# Screening films that contain yttrium for a target surface energy

The task is to find, among 9 films that contain yttrium, a crystal whose surface energy is 0.91 J/m² to within 0.03 J/m². The surface energy is computed with PBE in VASP, one crystal after another.

Before starting, it helps to collect what earlier calculations tell us about the mean nearest-neighbour distance of each candidate:

```
candidate,crystal structure,film,mean nearest-neighbour distance (Å)
YPdGe(110),half-Heusler,6.8 Å,2.66
Y2ScNbO7(010),Cm,4.8 Å,1.95
YScN2(110),P4/mmm,14.2 Å,2.27
YAlGaN3(100),P2_1,5.1 Å,1.91
YMgTl(10-10),P-62m,6.5 Å,2.99
YZn4Au(11-20),P6/mmm,4.4 Å,2.71
Y2ScAlN4(11-20),R3m,6.6 Å,2.06
Y2Si3N4O3(100),P-42_1m,7.6 Å,1.74
YNi(010),Pnma,6.2 Å,2.62
```

What we know from films that contain yttrium is that a larger mean nearest-neighbour distance tends to come with a lower surface energy. The choice of candidates follows from this. The first candidate is Y2ScNbO7(010), and its surface energy comes out as 1.22 J/m². That is too high, so the next candidate has a larger mean nearest-neighbour distance: YScN2(110), with 2.27 Å. It gives 0.90 J/m². We have found the crystal we were looking for, after two runs.